Locating a prescribed Debye temperature among crystals of space group R3m that contain carbon

Task: among 12 crystals of space group R3m that contain carbon, find one with a Debye temperature of 600.60 K (tolerance 20.00 K). Method: MACE-MPA-0, in MACE 0.3.16, one candidate per run.

The table lists the volume per atom of each candidate as obtained in earlier calculations.

| candidate | volume per atom (Å³) |
|---|---|
| TaSiC2 | 12.351 |
| TaGaC2 | 13.436 |
| HfTa2MoC4 | 11.253 |
| WSiC2 | 11.499 |
| NbSiC2 | 12.740 |
| NbSi4C5 | 11.375 |
| NbGaC2 | 13.531 |
| VGaC2 | 12.049 |
| TiAlCN | 9.550 |
| TiTaSiC | 13.530 |
| Si9C | 18.532 |
| Ge2PbC | 21.122 |

In earlier results for crystals of space group R3m that contain carbon, the Debye temperature is mostly lower where the volume per atom is larger. This is used to select among the candidates.

Run 1, WSiC2: 470.64 K. Since the last result is too low, the next candidate has a smaller volume per atom: TiAlCN, at 9.550 Å³, giving 793.74 K. Estimate (straight line, last two results): volume per atom of 10.715 Å³. Remaining candidate closest to it: HfTa2MoC4, 11.253 Å³. Result: 587.43 K. The result matches the target 600.60 K, so this is the crystal looked for. The search stops after three runs.